Which of the 11 crystals of two elements reaches a minimum direct gap of 1.506 eV, within 0.200 eV? To answer this, LDA calculations in the unnamed plane-wave code are run for one candidate at a time.

For each candidate, the mean nearest-neighbour distance is already known from earlier calculations:

\begin{tabular}{lrr}
\hline
candidate & structure & mean nearest-neighbour distance (Å) \\
\hline
BN & wurtzite & 1.548 \\
SnS2 & CdI2 type & 2.559 \\
SiGe & R3m & 2.367 \\
GaS & R-3m & 2.312 \\
CeO2 & rutile & 2.224 \\
MoSn2 & P6\_222 & 2.859 \\
GeO2 & P3\_121 & 1.738 \\
SiO2 & C222\_1 & 1.602 \\
SiO2 & P6\_422 & 1.603 \\
K3Sb & Fm-3m & 3.546 \\
SiGe3 & C2/m & 2.391 \\
\hline
\end{tabular}

Guiding the choice is a trend seen in earlier results for crystals of two elements, where a larger mean nearest-neighbour distance mostly goes with a smaller minimum direct gap.

The first candidate is K3Sb, with a minimum direct gap of 0.974 eV. This is too low, so a crystal with a smaller mean nearest-neighbour distance is next: MoSn2, with 2.859 Å. It gives 0.321 eV. With MoSn2, the result moves away from the target, so the mean nearest-neighbour distance cannot be all that matters. The search proceeds. With the result too low, SiGe3 is chosen for its smaller mean nearest-neighbour distance of 2.391 Å. It yields 0.301 eV. This does not follow the rule of thumb: SiGe3 lies further from the target than before, so more than the mean nearest-neighbour distance is involved. The search continues. Since the result is below the target, the next candidate has a smaller mean nearest-neighbour distance. The choice is CeO2 (2.224 Å), which gives 2.324 eV. From a linear estimate through the last two results, the target lies near a mean nearest-neighbour distance of 2.292 Å. The closest remaining candidate is GaS, at 2.312 Å, which gives 1.500 eV. This meets the target: GaS gives 1.500 eV, after five runs in all.